Which pressure gives CdFe4PbB4 (Cmmm) the wanted density of states near the Fermi level

Search over the pressure for CdFe4PbB4 (Cmmm), target density of states near the Fermi level 0.50 states/eV per atom, tolerance 0.01 states/eV per atom. Method PBE, program CP2K 2026.2. Only the following settings are open for runs: 0, 4, 8 and 16 GPa.

The first calculation, at 4 GPa, yields 0.53 states/eV per atom.

Result too high, direction unknown from one point. Run at 16 GPa gives 0.47 states/eV per atom.

A linear estimate gives about 10.0 GPa. Run at 8 GPa, nearest possible: 0.50 states/eV per atom.

That meets the target 0.50 states/eV per atom within tolerance. Search stopped after three runs.